Volume per atom of Ba3Ti2O7 (Fmm2) as a function of biaxial strain in the (001) plane

Calculations with PET-MAD-S 1.6 in UPET are used to find the biaxial strain in the (001) plane at which Ba3Ti2O7 (Fmm2) attains a volume per atom of 14.84 Å³, to within 0.03 Å³. Runs can be carried out at -1, 0, +1 and +2 %, and at no other setting.

Starting at 0 %, the calculation returns 14.38 Å³.

It is known that stretching a crystal usually gives it more volume. As the result so far is too low, the search moves to +2 %, where the value is 14.84 Å³. This value lies within the tolerance of the target, so the search stops here.